Among 13 crystals that contain oxygen, the crystal with a density of 4.15 g/cm³, within 0.20 g/cm³, was searched for by calculating candidates individually with PBE in VASP.

Below, the candidates are listed together with their previously known mean atomic mass.

```
candidate,mean atomic mass (u)
NaSrYWO6 (F-43m),47.94
MnSiO (P4/nmm),33.01
Ni3O (Fm-3m),48.02
NbSiO4 (Cmmm),30.83
SrAlO4 (P2/m),29.77
SnO (Pmmn),67.35
BiO4 (Pm-3m),54.60
InCdS2O (P4/mmm),61.47
Sc2Ta3O (P-4m2),108.13
BiO5 (I222),48.16
In3O2 (Pm-3m),75.29
ScHf2O2 (P4/mmm),86.79
CrO2 (CdI2 type),28.00
```

In previous work on crystals that contain oxygen, crystals with a higher mean atomic mass were found for the most part to have a higher density. This observation informed the order in which candidates were examined.

The first candidate, Ni3O, gave a density of 7.60 g/cm³. To lower the value, a candidate with a lower mean atomic mass was selected. CrO2, with 28.00 u, gave 3.82 g/cm³. A straight line through the last two results places the target at a mean atomic mass of about 29.75 u. Of the remaining candidates, SrAlO4 (29.77 u) comes closest, and it gave 4.12 g/cm³. As the value lies within the tolerance, this is the crystal sought, found after three runs.